# In-plane stress of NaLiSn4As4 (P2/m) as a function of biaxial strain in the (001) plane

The aim is to find the biaxial strain in the (001) plane at which NaLiSn4As4 (P2/m) has an in-plane stress of 1.2 GPa, within 0.1 GPa. Method: PBE in the unnamed plane-wave code. Calculations can be done at -1.6, -0.8, +0.8 and +1.6 % and at no other setting.

The search starts at −0.8 %, with a result of −0.8 GPa.

The current value is too low. It is known that more stretching needs more tensile stress. This points to +1.6 %, and the run there gives 1.3 GPa. The result lies within the tolerance, so no further run is needed.